The question is which of 11 crystals of space group R-3m that contain carbon has a density of states near the Fermi level within 0.01 states/eV per atom of 0.44 states/eV per atom. PW91 calculations in FLEUR are done for one candidate at a time. All structures used here had previously been relaxed with PBEsol. The following table gives the known mean atomic mass of every candidate.

```
candidate  mean atomic mass (u)
Zr4WC5                     60.9
Hf2CN                      95.7
Hf2Ta3C5                   96.0
TiAlC2                     24.7
Zr2Hf3C5                   77.8
Zr2CN                      52.1
ZrAlC2                     35.6
Zr5CN4                     52.4
Ti2CN                      30.4
Nb2SiC                     56.5
ZrVC2                      41.5
```

For crystals of space group R-3m that contain carbon, earlier results indicate that the density of states near the Fermi level is mostly lower when the mean atomic mass is higher. This rule guided the next choice. For the first candidate, Zr2CN, the result is 0.25 states/eV per atom. The value is under the target. Next is TiAlC2, whose mean atomic mass is lower, at 24.7 u. The result is 0.45 states/eV per atom. With this result the search is complete: this crystal is the one required.